The biaxial strain in the (0001) plane that gives Bi2Te3 (R-3m) a chosen mean nearest-neighbour distance

At which biaxial strain in the (0001) plane does the mean nearest-neighbour distance of Bi2Te3 (R-3m) reach 3.0573 Å? A deviation of 0.0006 Å is allowed. The runs use PET-OMAD-S+D3(BJ) in UPET. The settings at which a calculation may be performed are restricted to -2.25, -1.5, -0.75 and 0 %.

The first run is at 0 %. It gives 3.0618 Å. So far the result was too high. It is known that stretching a crystal usually moves its atoms apart. That pointed to −1.5 % as the next setting. The run gave 3.0531 Å.

A linear estimate puts the target near −0.78 %. The nearest setting available is −0.75 %. There the result is 3.0577 Å. This is within the tolerance. The search ends here.